## Tuning the strain normal to the plane of K2Se (antifluorite) by biaxial strain in the (001) plane

Goal: find the biaxial strain in the (001) plane at which the strain normal to the plane of K2Se (antifluorite) reaches -1.13 %, within 0.10 %. Calculated with PBE in SIESTA. The available settings are -1.6, -0.8, +0.8 and +1.6 %. Nothing in between can be run.

Run 1, at -1.6 %, gives 1.12 %. The result is too high. From physics, a crystal that is stretched in a plane usually gets thinner across it. So the search goes to +0.8 %. It gives -0.60 %. A line through the last two points hits the target near +1.54 %. Closest option is +1.6 %. Got -1.16 %. That is within the tolerance. We stop here.